**Screening crystals that contain magnesium by band gap**

Which of 9 crystals that contain magnesium has a band gap of 1.972 eV, within 0.080 eV? I calculate the band gap with PBEsol in VASP, one candidate at a time. From earlier calculations, I already have the formation energy for every candidate:

| candidate | formation energy (eV/atom) |
|---|---|
| MgHgTeSe (Pmm2) | −0.57 |
| MgPd (CsCl type) | −0.70 |
| Mg2Cd6TeSe4S3 (Cm) | −0.72 |
| Mg2ZnO3 (P6_3mc) | −2.30 |
| Mg5Te3Se2 (Cm) | −0.97 |
| MgPbS2 (Pmmn) | −0.95 |
| MgHgO10 (C2/m) | 0.20 |
| MgAg2SiSe4 (I-4) | −0.49 |
| MgHgGe2As4 (I-4) | −0.10 |

Among crystals that contain magnesium, those with a higher formation energy have mostly shown a smaller band gap in earlier results. I relied on this when selecting candidates.

Starting with MgHgTeSe, I obtain a band gap of 0.417 eV. Too low, so next comes Mg2ZnO3 with a lower formation energy of −2.30 eV/atom, giving 2.001 eV. This crystal meets the target of 1.972 eV, which ends the search.